# Volume per atom of Mg2Sn2PbS5 (I4/mmm) as a function of biaxial strain in the (001) plane

For Mg2Sn2PbS5 (I4/mmm), the biaxial strain in the (001) plane is sought at which the volume per atom equals 23.66 Å³ within 0.08 Å³. All runs use PBE in VASP. Calculations are available only at the following settings: -1, 0, +1 and +2 %.

The search begins at 0 %, with a result of 23.07 Å³. The value so far is too low. Since stretching a crystal usually gives it more volume, the next setting is +2 %, on the side this points to. It gives 23.83 Å³. The runs at 0 % and +2 % enclose the target. The next one, at +1 %, returns 23.45 Å³. Settings +1 % and +2 % sit next to each other, and their results enclose 23.66 Å³ without either falling within the tolerance. Closest is +2 %, giving 23.83 Å³. A linear estimate puts the target at about +1.6 %.